Worked example: searching crystals that contain silicon for a given elastic constant C13

Among 12 crystals that contain silicon, we search for one with an elastic constant C13 of 41.01 GPa within 5.00 GPa, calculating each candidate separately with PET-MAD-S 1.6 in UPET 0.3.1. Before starting, we collect the mean nearest-neighbour distance of each candidate from earlier calculations in a table.

```
candidate	mean nearest-neighbour distance (Å)
ZrHfSiN (R3m)	2.3823
SrCuAgSi (R3m)	2.6928
Si5GeSn2 (P3m1)	2.4546
NaSr2SiBr (P4mm)	2.9976
Si7PbC8 (P3m1)	1.9024
NaSiPb (P6_3/mmc)	3.0202
SrAl2GaSi (P-3m1)	2.6887
Si5C (P3m1)	2.1248
Si4GeC5 (I-4)	1.8957
Si4GeSn5 (R3m)	2.5633
W2SiC (P-6m2)	2.3000
Ti2SiN (P6_3/mmc)	2.2313
```

Here we rely on earlier results for crystals that contain silicon, in which a larger mean nearest-neighbour distance mostly goes together with a lower elastic constant C13.

For SrCuAgSi, the first candidate, the result is 31.15 GPa. Too low, then. Next is SrAl2GaSi, whose mean nearest-neighbour distance of 2.6887 Å is smaller, and it yields 31.72 GPa. To bring the value up, the next candidate has a smaller mean nearest-neighbour distance: Si4GeSn5 (2.5633 Å). It returns 34.60 GPa. From a linear estimate, the target corresponds to a mean nearest-neighbour distance near 2.2842 Å. The closest remaining crystal is W2SiC, at 2.3000 Å, and its result is 224.52 GPa. A straight line through the last two results puts the target at a mean nearest-neighbour distance of about 2.5544 Å. Of the remaining candidates, Si5GeSn2 (2.4546 Å) comes nearest and gives 39.48 GPa. That result matches the target of 41.01 GPa, and the search stops after five runs.